At what biaxial strain in the (110) plane does the density of TiCrN2 (P4/mmm) reach 5.98 g/cm³, to within 0.02 g/cm³? In this example we answer that question with LDA calculations in SIESTA. We are limited to a fixed set of settings here, namely -2.4, -1.2, 0, +1.2 and +2.4 %, so no other values can be chosen.

Starting at +2.4 %, we obtain 5.86 g/cm³. At the moment the value is too low. It helps to recall that stretching a crystal usually lowers its density. Following this, we choose 0 %, and the result is 6.08 g/cm³. Fitting a straight line to the last two runs puts the target at about +1.1 %. Running at the nearest available setting, +1.2 %, we obtain 5.97 g/cm³. This is near enough to 5.98 g/cm³, so we stop after three runs.